At which pressure does the volume per atom of RbNaPb2Cl6 (P4/mmm) reach 31.5 Å³, within 0.3 Å³? This was determined by LDA calculations in GPAW 26.7.0. The available settings are limited to 0, 1.5, 3 and 6 GPa.

The first run, at 0 GPa, gives 33.2 Å³.

So far the value is too high. It is known that pressure lowers the volume per atom. The search therefore continues with 1.5 GPa, and the result is 31.6 Å³. As this lies within the tolerance around the target value, 31.5 Å³, the search stops here after two runs.